### Change in volume per atom of Fe3Pt (Cu3Au type) as a function of pressure

Task: find the pressure that brings the change in volume per atom of Fe3Pt (Cu3Au type) to −1.625 % (tolerance 0.200 %). Method: PBE, program: VASP. Admissible settings: 3, 6, 9 and 12 GPa. No intermediate values can be computed.

A first calculation at 12 GPa returns −5.525 %. The first run, made at the end of the available range, gave too low a value. This leaves the settings on one side only. Of these, 6 GPa is next, and it yields −2.929 %. Fitting a straight line to the last two runs gives roughly 3.0 GPa. The closest setting is 3 GPa, where the value is −1.524 %. The tolerance is met, so no further run is needed.